Here's the question. At what share of B replaced by Al does the electron affinity of BN (single layer) reach 1.28 eV, within 0.05 eV? We answer it with HSE06 calculations in VASP. The structures weren't relaxed with the same method. That was done beforehand with PBEsol. The choices are 0, 25, 50, 75 and 100 %. Those are the only settings we can run.

The first run is at 75 %, and it gives 2.06 eV.
That's too high. One run doesn't tell us which way to go. So we try 100 % next. It gives 2.09 eV.
Wrong way. Other side, then: 50 %. There we get 1.67 eV.
A linear estimate from the last two runs says about 4 %. Closest available is 0 %. It gives 1.00 eV.
The straight line through the last two results reaches the target near 21 %. So next is 25 %, the closest we have. That gives 1.29 eV.
Close enough to 1.28 eV. We can stop.